# A chosen volume per atom for ZrHf2Te2Se4 (C2/m), reached by varying the biaxial strain in the (100) plane

We look for the biaxial strain in the (100) plane that brings the volume per atom of ZrHf2Te2Se4 (C2/m) to 27.23 Å³ (tolerance 0.10 Å³), calculating with PBE+D3(BJ) in GPAW. The available settings are 0, +1.5, +3 and +4.5 %, and no others.

The first run, at +4.5 %, gives 27.84 Å³. The value so far is too high. Since stretching a crystal usually gives it more volume, the next setting to try is +1.5 %. It gives 26.53 Å³. Going by a straight line through the last two results, the target should be near +3.1 %. At +3 %, the nearest setting, we get 27.17 Å³. That matches 27.23 Å³ within the tolerance, so no more runs are needed.